Calculations with PBEsol in PySCF are used to find the shear strain between [110] and [001] that brings the band gap of BAs (zinc blende) to 1.09 eV, within 0.01 eV. Calculations can be done at 0, +1.12, +2.25 and +3.38 % and at no other setting.

The search begins at +2.25 %, with a result of 0.97 eV. With the value too low and the direction unknown after one run, the next run is at 0 %. It yields 1.09 eV. With this value the target of 1.09 eV is met, and no further run is needed.